The question for TiSi3C4 (P-4m2) is at which biaxial strain in the (001) plane its in-plane stress reaches -4.01 GPa, within 0.70 GPa. We answer it with PET-OMat-S calculations in UPET. We can run the calculations at -2, -1, +1 and +2 % and at no other settings.

We start at -2 % and get -7.53 GPa. So far the result is too low. We know that more stretching needs more tensile stress, so that points to +1 % as the next setting. It gives 3.35 GPa. From the last two runs, a linear estimate lands at about -1.0 %. The closest setting we can use is -1 %. Result: -3.62 GPa. That is inside the tolerance, so the search stops here after three runs.